## Finding the pressure that gives Cd2TeSe (P3m1) the wanted lattice parameter c

For Cd2TeSe (P3m1), the lattice parameter c should come to 7.2955 Å, within 0.0100 Å, and the task is to find the pressure that does this. Calculations are made with PET-OMAD-S in UPET. For reference, the settings that can be run are 0, 2, 4 and 8 GPa. Values in between cannot be computed directly.

First run: at 4 GPa, the value is 7.1284 Å. So far the result is too low. It is known that pressure usually shortens the lattice parameters. That points to 0 GPa as the next setting, and it gives 7.2912 Å. The target of 7.2955 Å is now met within the tolerance, so the search ends after two runs.